Using VASP with r2SCAN, we screen 13 crystals that contain aluminium one by one for a formation energy of −0.5955 eV/atom within 0.0300 eV/atom.

Known values of mean atomic mass for all candidates are given below.

```json
[
  {"candidate": "Zr2AlWN4", "structure": "Cm", "mean atomic mass (u)": 56},
  {"candidate": "AlGa2InAs4", "structure": "R3m", "mean atomic mass (u)": 73},
  {"candidate": "MgZnAl4O8", "structure": "F-43m", "mean atomic mass (u)": 23},
  {"candidate": "AlGaAsP", "structure": "Pmm2", "mean atomic mass (u)": 51},
  {"candidate": "AlInB2N4", "structure": "Cm", "mean atomic mass (u)": 27},
  {"candidate": "HfNbAlC", "structure": "P-6m2", "mean atomic mass (u)": 78},
  {"candidate": "Al2In6AsP7", "structure": "P3m1", "mean atomic mass (u)": 65},
  {"candidate": "Ta3AlC4", "structure": "C2/m", "mean atomic mass (u)": 77},
  {"candidate": "InAlN2", "structure": "Cm", "mean atomic mass (u)": 42},
  {"candidate": "Li8Al3GaRh4", "structure": "P-43m", "mean atomic mass (u)": 39},
  {"candidate": "AlGa10InSb8As4", "structure": "P1", "mean atomic mass (u)": 88},
  {"candidate": "ScAl4InN6", "structure": "C2/m", "mean atomic mass (u)": 29},
  {"candidate": "Al2InN3", "structure": "P3m1", "mean atomic mass (u)": 35}
]
```

Earlier results show that crystals that contain aluminium with a higher mean atomic mass mostly have a higher formation energy. The selection follows this trend. We start with InAlN2, whose formation energy comes out as −0.8239 eV/atom. This is too low, so a crystal with a higher mean atomic mass follows: AlGaAsP (51 u), giving −0.5785 eV/atom. This crystal is the one sought, and the search ends.